Target for BaAl4 (I4/mmm): a lattice parameter c of 10.944 Å, within 0.020 Å. I change the pressure and calculate each setting with PET-MAD-S 1.6 in UPET 0.3.1. Runs are possible at 0, 2, 4 and 8 GPa and at no other setting.

At 0 GPa the result is 11.136 Å. So far the result is too high. I know that pressure usually shortens the lattice parameters, so the next setting to try was 2 GPa. It gave 11.030 Å. The linear estimate from the last two runs is about 3.6 GPa. I used 4 GPa, the closest setting, and got 10.940 Å. Good enough: the result is within tolerance, and I made three runs in total.